Problem: which of 12 crystals that contain lithium has a transverse speed of sound of 2.509 km/s, to within 0.100 km/s? We calculate the transverse speed of sound with PBE in VASP 6.6.1, one candidate at a time. For each candidate we already have the mean atomic mass, which is shown here.

```
candidate,structure,mean atomic mass (u)
Li2PbO2,C2/c,50.6
Li4Mg3Bi,Im-3m,38.7
Na2LiAlF6,Fm-3m,19.4
LiZnAs,half-Heusler,49.1
NaLiSi2Ge2N6,Cm,26.3
Li8SeS3,Pm-3m,19.2
LiMgSb,half-Heusler,51.0
LiRuN,P6_3mc,40.7
Li2Ag,R3m,40.6
NaLiNb2O6,R3,31.2
Li2TaNbO6,P4/m,38.4
Na3LiBr4,P-43m,49.4
```

Among crystals that contain lithium, a higher mean atomic mass has so far mostly gone with a lower transverse speed of sound. This guides the choice of the next candidate.

The first calculation, for Na2LiAlF6, gives 3.403 km/s.

The value exceeds the target. Next is NaLiSi2Ge2N6, with a higher mean atomic mass, namely 26.3 u. The calculation gives 4.927 km/s.

The result for NaLiSi2Ge2N6 moved away from the target, against the rule of thumb. So the mean atomic mass is not all that counts, and we continue the search. Since the value is too high, a higher mean atomic mass is needed. Li2PbO2 has 50.6 u and gives 1.411 km/s.

The linear estimate through the last two points is a mean atomic mass of about 43.0 u. We calculate LiRuN, whose mean atomic mass of 40.7 u is closest, and get 2.455 km/s.

This crystal matches the target of 2.509 km/s, and the search ends after four runs.